For Ti2CS2 (I4/mmm), the question is which pressure yields a volume per atom of 15.0 Å³ within 0.1 Å³. Calculations with LDA, carried out in CP2K, provide the answer. It should be kept in mind that the calculations were restricted to 0, 2, 4, 6 and 8 GPa.

Starting at 0 GPa, the result is 16.1 Å³. The current value is too high, and the physics offers a clear guide here: pressure lowers the volume per atom. Following this, the search turns to 4 GPa, where the value is 15.0 Å³. This meets the target of 15.0 Å³ within the tolerance, which concludes the search after two runs.